Crystals of space group R3m screened for band gap

I used PBEsol in the unnamed plane-wave code to find which of 15 crystals of space group R3m reaches a band gap of 4.11 eV. The tolerance was 0.20 eV, and each run covered one candidate.

The candidates and their known mean atomic mass:

```
candidate   mean atomic mass (u)
CsGeCl3                       62
SiC                           20
CrAgS2                        56
GaSb                          96
Zn3In2O6                      47
GeTe                         100
Bi2Te2S                      141
SnGe4Te4Se                   100
GeSb4Te4                     119
BN                            12
Al2O3                         20
C3N4                          13
Ga8Sb5As3                     87
Cu                            64
MgInGaO4                      39
```

Earlier results for crystals of space group R3m show that those with a higher mean atomic mass mostly have a smaller band gap. I used that to choose among the candidates. Bi2Te2S came first. Its band gap is 0.60 eV. Too low, so I picked MgInGaO4, whose mean atomic mass is lower at 39 u. Its result is 2.07 eV. This falls short. BN has a lower mean atomic mass, 12 u, so I tried it next. It gives 4.21 eV. So this is the crystal that meets 4.11 eV.